## ZrTiPd2Si4 (Pm): biaxial strain in the (100) plane needed for a given in-plane stress

Looking for the biaxial strain in the (100) plane that gives ZrTiPd2Si4 (Pm) an in-plane stress of -3.61 GPa (within 0.30 GPa). Using r2SCAN in VASP. The available settings are -2, -1, +1 and +2 %. Nothing in between can be run.

First run at -1 %: -1.66 GPa.

So far the value is too high. We know that more stretching needs more tensile stress. That points to -2 %, which gives -3.49 GPa. Close enough to -3.61 GPa. Search done after two runs.